I looked for the strain along [001] under uniaxial stress at which NaTaO3 (cubic perovskite) has a volume per atom of 12.546 Å³, allowing 0.030 Å³ either way, using PBE in CP2K. Only the settings -3, -1.5, 0, +1.5 and +3 % can be run, and no values in between.

A first run at 0 % gave a value of 12.360 Å³. It is known that stretching a crystal usually gives it more volume. As the value was too low, the next run used +3 %, and the result was 12.626 Å³. Drawing a straight line through the last two results, one arrives at about +2.1 %. The closest setting available is +1.5 %, and it gave 12.492 Å³. No setting meets the requirement. The target of 12.546 Å³ lies between the results for +1.5 % and +3 %, which are neighbouring settings, but neither result is within the tolerance. The closer of the two is +1.5 %, with 12.492 Å³. A straight line between the two results reaches 12.546 Å³ at about +2.1 %.